The aim here is a Fermi velocity of 12.79 ×10⁵ m/s for Sn (I4_1/amd), accurate to 0.01 ×10⁵ m/s, and the setting to vary is the biaxial strain in the (001) plane. All runs use TPSS in VASP 6.6.1. We should keep in mind that runs can only be made at the following settings: -3, -1.5, 0, +1.5 and +3 %.

At +1.5 %, the starting point, the result is 12.69 ×10⁵ m/s. The value is below the target. With a single point the direction is not yet known, so a second run follows at +3 %. It gives 12.61 ×10⁵ m/s. From a linear estimate based on the last two runs, the target should lie near -0.4 %. The run at 0 %, as close as the settings allow, gives 12.74 ×10⁵ m/s. The straight line through the two most recent results crosses the target close to -1.2 %. So we run at -1.5 %, the nearest setting, and get 12.78 ×10⁵ m/s. This is within the tolerance, and the search is complete after four runs.

The following table gathers the runs from the preceding steps, kept in their original order.

| strain (%) | mean Fermi velocity (×10⁵ m/s) |
|---|---|
| 1.5 | 12.69 |
| 3 | 12.61 |
| 0 | 12.74 |
| -1.5 | 12.78 |